# Screening crystals that contain nickel for a target density

Goal: find which of 9 crystals that contain nickel has a density of 5.79 g/cm³, within 0.20 g/cm³. The density is calculated for one candidate at a time with PBE in VASP 6.6.1. For guidance, the known mean atomic mass of all candidates:

| candidate | structure | mean atomic mass (u) |
|---|---|---|
| Ni2Pt | CdI2 type | 104.2 |
| Al5Ni | Cmmm | 32.3 |
| NiSi3 | Fm-3m | 35.7 |
| Al2Ni | P-3m1 | 37.6 |
| NiCu2 | P6_3/mmc | 61.9 |
| Mn2Ni | antifluorite | 56.2 |
| AlNi | Cmmm | 42.8 |
| Al5Ni3Pt2 | P4/mmm | 70.1 |
| Ni3Si | P-6m2 | 51.0 |

For crystals that contain nickel, earlier calculations found a higher density mostly where the mean atomic mass is higher. The next candidate is picked on that basis.

The search begins with NiCu2, whose density is 8.93 g/cm³. The value lies above the target. A lower mean atomic mass is called for, and Al2Ni, at 37.6 u, gives 4.50 g/cm³. A straight line through the last two results puts the target at a mean atomic mass of about 44.7 u. Of those left, AlNi comes nearest (42.8 u) and gives 5.88 g/cm³. Close enough to 5.79 g/cm³, so this crystal is the one looked for.